Which of 17 crystals of four elements has a mean nearest-neighbour distance of 2.6278 Å, within 0.0400 Å? We calculate the mean nearest-neighbour distance one candidate at a time with MS2 in VASP 6.6.1.

The mean atomic mass, already known, is listed for each candidate:

```
candidate	structure	mean atomic mass (u)
Ti2TaPtSi4	Pmmm	73
Y2ScAl2N5	R3m	35
Ti2TaMoSi4	Pmm2	61
ScGeSbTe4	Cccm	107
Ga4Sb2PN	R3m	71
Fe5Co3NiPt	P4mm	71
AlGaSbAs	I2_12_12_1	73
Al3SbAsP	Cm	51
Li2MoGeO6	R-3	28
Ca6As3BrCl2	P31m	51
Rb2Y2S3O	Pm	58
KAs4BrO6	P6/mmm	43
Mg2HgPbSe4	P3m1	97
Si4GeSn2C5	Pm	40
LaSc2AlO6	R3	35
TiSiN2O	Cc	24
Sr2HfSnO6	C2/m	57
```

Guided by earlier results, in which crystals of four elements with a higher mean atomic mass mostly show a larger mean nearest-neighbour distance, the search proceeds accordingly. The first candidate, TiSiN2O, gives 1.7059 Å. The result falls short of the target. Next is AlGaSbAs, with a higher mean atomic mass of 73 u, which yields 2.5102 Å. The value is too low. Mg2HgPbSe4, with a higher mean atomic mass (97 u), gives 2.6349 Å. This crystal fulfils the requirement, and the search is complete after three runs.